Task: find the strain along [110] under uniaxial stress at which ZnSe (zinc blende) has a density of 5.213 g/cm³, within 0.004 g/cm³. The runs use r2SCAN in VASP. The available settings are 0, +1.5, +3 and +4.5 %, and no others.

The calculation at 0 % comes first. It gives 5.275 g/cm³. The result is too high. Recall that stretching a crystal usually lowers its density. We therefore try +1.5 % and get 5.243 g/cm³.

From the last two runs, a straight line puts the target at about +2.9 %. The nearest setting is +3 %. There we get 5.215 g/cm³. This is within the tolerance of the target value. We stop here after three runs.